The question for BaSnO3 (cubic perovskite) is at which share of Sn replaced by Nb its mean nearest-neighbour distance reaches 2.2666 Å, within 0.0009 Å. We are answering it with SevenNet-0 calculations in SevenNet. The available settings are 0, 33.3, 66.7 and 100 %, and nothing in between can be run.

Starting from 33.3 %, we get 2.2559 Å. This falls short of the target, and a single run gives no direction, so we added a run at 0 %. The result is 2.2672 Å. This meets the target of 2.2666 Å within the tolerance, and the search is finished.